## Screening crystals that contain mercury for a target mean nearest-neighbour distance

The 14 crystals that contain mercury are searched for a mean nearest-neighbour distance of 2.0805 Å, within 0.0300 Å, by calculating one candidate at a time with SevenNet-l3i5 in SevenNet. Known mean atomic mass of the candidates:

<table>
<tr><th>candidate</th><th>mean atomic mass (u)</th></tr>
<tr><td>ZnCdHg4Te3Se3 (Cm)</td><td>133.3</td></tr>
<tr><td>Ta5NbHgSn (Pmm2)</td><td>164.6</td></tr>
<tr><td>RbKHg2F6 (P4/mmm)</td><td>64.0</td></tr>
<tr><td>ZnHg2Te2Se (I-4m2)</td><td>133.5</td></tr>
<tr><td>Mg2ZnHgO4 (P4mm)</td><td>47.3</td></tr>
<tr><td>Ba2MnHgO4 (P4/mmm)</td><td>74.3</td></tr>
<tr><td>HgCdTe2 (P-4m2)</td><td>142.1</td></tr>
<tr><td>La2HgSnO6 (R-3)</td><td>69.3</td></tr>
<tr><td>CdHg4Te5 (Imm2)</td><td>155.3</td></tr>
<tr><td>Hg2TeS (P4/mmm)</td><td>140.2</td></tr>
<tr><td>HgPbTe2 (P3m1)</td><td>165.7</td></tr>
<tr><td>MgZn2HgTe4 (I-42m)</td><td>108.3</td></tr>
<tr><td>ZnHgSeS (P3m1)</td><td>94.3</td></tr>
<tr><td>Cd5HgSe3S3 (P3m1)</td><td>91.3</td></tr>
</table>

Among crystals that contain mercury, those with a higher mean atomic mass have mostly had a larger mean nearest-neighbour distance in earlier results, and the choice of candidates follows this.

For ZnHgSeS, the first candidate, the mean nearest-neighbour distance is 2.5048 Å.

Too high. Next is Mg2ZnHgO4, whose mean atomic mass is lower at 47.3 u, giving 2.0972 Å.

The value falls inside the tolerance, so the search stops with this crystal.